Calculations with PET-OMAD-S in UPET are used to find out which share of In replaced by Ga brings the mean nearest-neighbour distance of In4Te2SeS (single layer) to 2.6215 Å, to within 0.0100 Å. No settings other than 0, 25, 50, 75 and 100 % can be used in the calculations.

A first run is made at 100 %, and it gives 2.4592 Å. Since the first result was too low and it came from the setting at the very end of the range, the search had to move in the only direction left. This led to 75 %, which gave 2.4974 Å. This moved in the right direction, but not by enough. A run further on, at 50 %, gives 2.5101 Å. The direction was right, but the step was not large enough, so 0 % is tried next and gives 2.6505 Å. With the target between the results for 0 % and 50 %, the setting 25 % is tried next. It gives 2.5765 Å. The search ends without a match. The results for 0 % and 25 % bracket the target of 2.6215 Å, but both are outside the tolerance, and there is no setting between them. The nearest result is 2.6505 Å, from 0 %. Drawing a straight line between the two results gives an estimate of about 10 % for the target.

Below, the runs are shown together in one table, in the same order as they were carried out.

```
share replaced (%)	mean nearest-neighbour distance (Å)
100	2.4592
75	2.4974
50	2.5101
0	2.6505
25	2.5765
```